Which of the crystals of space group Imm2 has the wanted bulk modulus?

Which of 13 crystals of space group Imm2 has a bulk modulus of 46 GPa, within 2 GPa? We calculate the bulk modulus with PBEsol in VASP, one candidate at a time.

The mean nearest-neighbour distance of each candidate is known from earlier calculations and is listed below.

\begin{tabular}{lr}
\hline
candidate & mean nearest-neighbour distance (Å) \\
\hline
Zn2BeSe2S & 2.2930 \\
Si5Ge & 2.3582 \\
Al2GaSb3 & 2.6563 \\
Hg3TeSeS & 2.6463 \\
GaIn2Sb3 & 2.7084 \\
Mg3Se2S & 2.4900 \\
Cd3TeSeS & 2.6254 \\
Zn3TeSeS & 2.4319 \\
MgHg2Te2S & 2.6594 \\
B3AsP2 & 1.9691 \\
GaIn2AsP2 & 2.4369 \\
MgCdHgTe3 & 2.8002 \\
Al3As2P & 2.4011 \\
\hline
\end{tabular}

In earlier results for crystals of space group Imm2, the mean nearest-neighbour distance and the bulk modulus mostly move in opposite directions, so a larger mean nearest-neighbour distance points to a lower bulk modulus. This guides the choice. The search starts with Zn3TeSeS, which gives 63 GPa. Too high. The next choice is Mg3Se2S, with a larger mean nearest-neighbour distance of 2.4900 Å, and it yields 51 GPa. The value lies above the target. We therefore choose a crystal with a larger mean nearest-neighbour distance, namely Cd3TeSeS (2.6254 Å), which gives 51 GPa. Since the result is above the target, we look for a larger mean nearest-neighbour distance. MgHg2Te2S, at 2.6594 Å, gives 44 GPa. With a result this close to 46 GPa, this crystal is the answer, found after four runs.